This search looked for the strain along [100] under uniaxial stress that brought the density of NiCuIrRu (Pmm2) to 13.40 g/cm³, with a tolerance of 0.01 g/cm³, using PBE in Quantum ESPRESSO 7.5. The workflow allowed runs at -1.5, -1, -0.5 and 0 % and at no other settings.

At 0 %, the first run gave 13.34 g/cm³.
The current value was too low, and stretching a crystal usually lowers its density. Accordingly, −0.5 % was chosen as the next setting. Its run gave 13.36 g/cm³.
A straight line through the last two runs reached the target at about −1.50 %. The nearest setting available was −1.5 %, which gave 13.43 g/cm³.
The last two runs, joined by a straight line, pointed to about −1.07 %. At −1 %, the closest available setting, the result was 13.40 g/cm³.
With the result within the tolerance around the target of 13.40 g/cm³, the search was complete after four runs.